Notes on biaxial strain in the (001) plane and the target volume per atom of Si3Ge5Sn2 (I-4m2)

Target: a volume per atom of 24.820 Å³ for Si3Ge5Sn2 (I-4m2), within 0.050 Å³. To get there, the biaxial strain in the (001) plane is changed and each run is calculated in tblite with GFN1-xTB. Runs can be done only at -2.4, -1.2, 0, +1.2 and +2.4 %.

Run 1, at +2.4 %, yields 25.271 Å³.

Stretching a crystal usually gives it more volume. With the value too high, that points to +1.2 % as the next setting. Result: 25.054 Å³.

Straight-line estimate: -0.1 %. The run at 0 %, nearest to it, yields 24.821 Å³.

Target reached, and the search ends after three runs.